# Biaxial strain in the (001) plane needed for a given mean nearest-neighbour distance of SrCl2 (fluorite)

This search looks for the biaxial strain in the (001) plane at which SrCl2 (fluorite) has a mean nearest-neighbour distance of 2.9535 Å, within 0.0030 Å. Each run uses PBEsol in VASP. Runs are available only at -4.5, -3, -1.5 and 0 %.

Run one is at 0 % and gives 2.9939 Å.
So far the result is too high. Because stretching a crystal usually moves its atoms apart, the search moved to -3 %. That run gave 2.9538 Å.
The search finished after two runs. The last result is within the tolerance.